Which of 13 crystals of space group R-3m that contain selenium has a volume per atom of 21.03 Å³, within 0.50 Å³? The volume per atom is calculated with r2SCAN in VASP 6.6.1, one candidate at a time.

The candidates and their known mean atomic mass are as follows.

| candidate | mean atomic mass (u) |
|---|---|
| Mg2TeSe | 63.80 |
| ZrTiSe4 | 75.83 |
| GeSnSe2 | 87.32 |
| LiBiSe2 | 93.47 |
| Cs2CdSe2O6 | 57.47 |
| Ge2SeS | 64.07 |
| K2CdSe2O6 | 40.41 |
| Rb2CdSe2O6 | 48.84 |
| LuTlSe2 | 134.32 |
| CdSnSe2 | 97.27 |
| Na2CdSe2O6 | 37.48 |
| Sn2TeSe | 111.00 |
| Sr2TeSe | 95.45 |

In earlier results for crystals of space group R-3m that contain selenium, the volume per atom is mostly larger when the mean atomic mass is higher. This relation is used to select the next candidate.

First, LuTlSe2 is calculated. Its volume per atom is 28.09 Å³. Too high. Moving to a lower mean atomic mass, the next candidate is CdSnSe2 (97.27 u), with a result of 25.23 Å³. The linear estimate from the last two results is a mean atomic mass of about 42.86 u. K2CdSe2O6, with 40.41 u, is the nearest remaining candidate. Its result is 16.19 Å³. From a straight line through the last two results, the target corresponds to a mean atomic mass of about 70.85 u. The nearest candidate left is ZrTiSe4, with 75.83 u. It gives 21.14 Å³. This matches the target within the tolerance, so this crystal is the one sought.